## Finding the biaxial strain in the (100) plane that gives Si4Ge2SnC3 (Imm2) a chosen mean nearest-neighbour distance

Using GFN1-xTB in tblite, we search for the biaxial strain in the (100) plane at which the mean nearest-neighbour distance of Si4Ge2SnC3 (Imm2) equals 2.0368 Å, give or take 0.0006 Å. Since calculations could be done at -1, -0.5, 0, +0.5 and +1 % only, the question must be answered among these values.

The search opens with a run at -0.5 %, which gives 2.0402 Å.
At present the result is too high. We know that stretching a crystal usually moves its atoms apart, and this points towards -1 %. That setting gives 2.0370 Å.
This lies within the tolerance, so 2.0368 Å counts as reached after two runs in total.